This section describes a search for the biaxial strain in the (001) plane that brings the lattice thermal conductivity at 300 K of Al2GaN3 (I-4m2) to 142 W/(m K), with a tolerance of 1 W/(m K). All runs use PBEsol in VASP. Only the settings -3, -2, -1 and 0 % are available for runs.

At -2 %, a value of 135 W/(m K) is obtained in the first run. Because a single run gives no indication of how the setting should be changed to raise the value, a second run is performed at 0 %. The result is 119 W/(m K). From a linear estimate based on the last two results, the target is expected near -2.9 %. The closest setting that can be used is -3 %, where 142 W/(m K) is obtained. With this result inside the tolerance, the search is complete after three runs.